**Finding a crystal with a chosen longitudinal speed of sound among crystals that contain sulfur**

Among 10 crystals that contain sulfur, one with a longitudinal speed of sound of 4.73 km/s is wanted. Results within 0.07 km/s count as a match. The longitudinal speed of sound comes from PET-MAD-S 1.6 calculations in UPET, done for one candidate after another.

The table below lists the mean nearest-neighbour distance of each candidate. These values come from earlier calculations.

```
candidate          mean nearest-neighbour distance (Å)
Ag3SCl (R3)                                      2.544
Hg3TeSeS (P3m1)                                  2.650
CuAg3Sb4S8 (Pm)                                  2.436
Zn8Te3Se2S3 (Pm)                                 2.433
ZnSnSeS (P4/mmm)                                 2.762
As3Se2S (P-3m1)                                  2.722
Al2SeS (Pmn2_1)                                  2.369
Cu2GeS3 (Cm)                                     2.239
Mg2Zn2TeSeS2 (Pm)                                2.448
Cd4Hg2Te4SeS (C2)                                2.720
```

Among crystals that contain sulfur, a larger mean nearest-neighbour distance mostly goes with a lower longitudinal speed of sound. This is known from earlier results. It helps us choose the next candidate.

The first candidate is Cu2GeS3. Its longitudinal speed of sound comes out as 4.89 km/s. This is too high. The next choice is Al2SeS, which has a larger mean nearest-neighbour distance of 2.369 Å. Its result is 4.76 km/s. The result lies within the tolerance. This crystal is the answer, found after two runs.